We searched for the strain along [001] under uniaxial stress that gave PtS (P4_2/mmc) a minimum direct gap of 0.551 eV, within 0.005 eV. The calculations used PBEsol in Quantum ESPRESSO 7.5. The answer had to come from runs at -0.5, 0, +0.5 and +1 %. Those were the only settings allowed.

The search began at +1 %, which gave 0.454 eV. The first run sat at the edge of the available settings, and its value came out too low. That left one side to search. 0 % came next and gave 0.521 eV. A straight line through the last two runs reached the target at about -0.45 %. The nearest available setting was -0.5 %. It gave 0.554 eV. The target was 0.551 eV, and this result fell within the tolerance. The search ended.